Which of 12 crystals of space group Immm has a volume per atom of 30.12 Å³, within 1.00 Å³? We calculate the volume per atom for one candidate at a time with PBEsol in the unnamed code. The mean atomic mass needs no new calculation. Its values for all candidates are:

| candidate | mean atomic mass (u) |
|---|---|
| LiC | 9 |
| Sr2BiSb2 | 126 |
| CsAuF4 | 68 |
| Ni5Si2 | 50 |
| Sn | 119 |
| CrB4 | 19 |
| ZrS | 62 |
| K | 39 |
| RbCl | 60 |
| TiSi2 | 35 |
| Br | 80 |
| NbPS | 52 |

Among crystals of space group Immm, a higher mean atomic mass has mostly gone with a larger volume per atom in earlier results. The search uses this to choose candidates.

We start with TiSi2 and obtain a volume per atom of 13.81 Å³.

This is too low, so the next candidate has a higher mean atomic mass: CsAuF4, with 68 u. It gives 19.12 Å³.

We need a higher value and therefore a higher mean atomic mass. The next candidate, Br (80 u), yields 30.81 Å³.

This is the crystal the search was looking for.